Finding the pressure that gives ScGaCu2O4 (P-3m1) a chosen lattice parameter a

The task is to find the pressure at which ScGaCu2O4 (P-3m1) has a lattice parameter a of 3.023 Å. A result within 0.010 Å counts. We use MACE-MPA-0+D3(BJ) in MACE 0.3.16. Our choice is limited to 0, 3, 6 and 12 GPa. Any other setting is outside what we can compute.

We start at 0 GPa. The result is 3.117 Å. So far the value is too high. Since pressure usually shortens the lattice parameters, the search moves to 6 GPa. That run gives 3.054 Å. The last step went the right way, but not far enough. So we go further, to 12 GPa. It gives 3.003 Å. So the available settings are not fine enough. The target of 3.023 Å falls between the results for 6 GPa and 12 GPa, two neighbours, and both miss. The closer result is for 12 GPa: 3.003 Å. A linear estimate places the target at about 9.6 GPa.